We sought the shear strain between [1-100] and [11-20] at which the band gap of BN (wurtzite) reaches 7.644 eV, within 0.010 eV, using GLLB-SC calculations in GPAW 26.7.0. All structures were first relaxed with PBEsol, a method other than the one used here. Calculations are available only at 0, +1.12, +2.25 and +3.38 %.

The first run, at 0 %, gave 7.715 eV. The search began at an extreme setting. That run gave a value above the target. All remaining candidates therefore lie on one side. The next run, at +1.12 %, gives 7.644 eV. The target of 7.644 eV was met at +1.12 %, with 7.644 eV, after two runs.